Zn2Cd2TeSe3 (Cm): mean nearest-neighbour distance against biaxial strain in the (001) plane

At which biaxial strain in the (001) plane does the mean nearest-neighbour distance of Zn2Cd2TeSe3 (Cm) reach 2.546 Å, within 0.002 Å? Calculations with Stillinger-Weber in LAMMPS answer this. Runs are possible only at -4.5, -3, -1.5 and 0 %.

First run: at -4.5 %, the value is 2.502 Å. The current value is too low. The next setting follows from physics, because stretching a crystal usually moves its atoms apart. We choose -3 %. It yields 2.516 Å. A straight line through the two latest points suggests +0.2 %. Running at 0 %, as close as the settings allow, gives 2.545 Å. This is within the tolerance of the target, 2.546 Å. The search ends here, after three runs.